# Finding a wanted volume per atom among crystals that contain lithium

Here we go through 9 crystals that contain lithium, calculating the volume per atom of one at a time with PET-OMat-S+D3(BJ) in UPET 0.3.1, until one reaches 12.340 Å³ within 0.300 Å³.

Each candidate's mean atomic mass is available in advance, as listed below.

```json
[
  {"candidate": "Cs2Li2SiO4", "structure": "P-1", "mean atomic mass (u)": 41.3},
  {"candidate": "LiAlI4", "structure": "P-4m2", "mean atomic mass (u)": 90.3},
  {"candidate": "Li3InN2", "structure": "I4_1/amd", "mean atomic mass (u)": 27.3},
  {"candidate": "LiBS2", "structure": "I-42d", "mean atomic mass (u)": 20.5},
  {"candidate": "Li7SbO6", "structure": "R3", "mean atomic mass (u)": 19.0},
  {"candidate": "Li2HCl", "structure": "R-3m", "mean atomic mass (u)": 12.6},
  {"candidate": "LiCdP", "structure": "half-Heusler", "mean atomic mass (u)": 50.1},
  {"candidate": "Li2TiPbO4", "structure": "I-4m2", "mean atomic mass (u)": 41.6},
  {"candidate": "Li3Sb", "structure": "P6_3/mmc", "mean atomic mass (u)": 35.6}
]
```

Among crystals that contain lithium, a higher mean atomic mass has in earlier results mostly gone with a larger volume per atom, and we use this to pick the next candidate.

The first candidate is LiAlI4, and its volume per atom comes out as 33.064 Å³. Too high, so we pick a lower mean atomic mass. For LiBS2, with 20.5 u, we get 14.241 Å³. A straight line through the last two points reaches the target at a mean atomic mass near 13.5 u. The best match left is Li2HCl, with a mean atomic mass of 12.6 u, which gives 12.273 Å³. The search ends here, since this crystal is the one sought.